Step by step: choosing the biaxial strain in the (010) plane for a wanted mean nearest-neighbour distance in ZnPdPb8 (C222)

In this example we wanted to know at which biaxial strain in the (010) plane the mean nearest-neighbour distance of ZnPdPb8 (C222) reached 2.891 Å, within 0.001 Å. We answered this with PBEsol calculations in VASP 6.6.1. We could only run calculations at 0, +0.8, +1.6 and +2.4 %, so we limited the search to these settings.

Our first run was at 0 %. It gave 2.886 Å. At this point the value was too low. We knew that stretching a crystal usually moves its atoms apart, so we chose +1.6 % as the next setting, on the side that this pointed to. It gave 2.895 Å. A linear estimate from the last two runs put the target near +0.89 %. We used +0.8 %, the closest setting we could take, and obtained 2.891 Å. The value lay within the tolerance, and the search was complete after three runs.